This search looks among 12 crystals of the CsCl type for one with a Debye temperature of 266 K, within 10 K. Candidates are calculated one by one with PET-OMat-S in UPET 0.3.1. We start from known values of the volume per atom. Earlier calculations give them for all candidates, as listed below.

| candidate | volume per atom (Å³) |
|---|---|
| AlCo | 11.589 |
| NbW | 17.122 |
| InNi | 15.590 |
| InCo | 15.254 |
| GaCo | 11.978 |
| LaMg | 31.265 |
| BaHg | 37.674 |
| YZn | 22.922 |
| TiOs | 14.836 |
| ZnIr | 13.972 |
| AlPd | 14.557 |
| TiFe | 12.884 |

For crystals of the CsCl type, earlier results link the volume per atom and the Debye temperature. A larger volume per atom mostly means a lower Debye temperature. The choice of candidates follows this rule.

The first candidate is ZnIr. Its Debye temperature comes out at 325 K. Since the value is too high, we move to a larger volume per atom. The candidate is NbW (17.122 Å³), which gives 267 K. The result is close enough to the target of 266 K. This crystal is the answer, found after two runs.